The biaxial strain in the (001) plane that gives HfNiGe (half-Heusler) a chosen band gap

For HfNiGe (half-Heusler), the band gap depends on biaxial strain in the (001) plane. The aim is a value of 0.45 eV, within 0.01 eV. The calculations are done with PBE in CP2K. The settings at which a calculation may be performed are restricted to -3.6, -2.4, -1.2 and 0 %.

The search begins at 0 %. There the value is 0.58 eV. An end setting was tried first, and the value was too high. The remaining settings all lie on one side of it. Next comes -1.2 %, which gives 0.54 eV. A linear estimate puts the target near -3.9 %. The nearest setting available is -3.6 %. There the result is 0.45 eV. The target is met within the tolerance. That ends the search after three runs.